Task: find the biaxial strain in the (10-10) plane that brings the density of B (R-3m) to 2.56 g/cm³. The result may deviate by 0.01 g/cm³. We compute with PET-MAD-S 1.6 in UPET. The search is limited to the settings -2.4, -1.6, -0.8 and 0 %.

At 0 %, the first run yields 2.52 g/cm³. The value so far is too low. We know that stretching a crystal usually lowers its density. The next setting is therefore -1.6 %. It gives 2.59 g/cm³.

The linear estimate from the last two runs is about -0.91 %. We run the nearest setting, -0.8 %. The result is 2.55 g/cm³. This is close enough. The search is complete after three runs.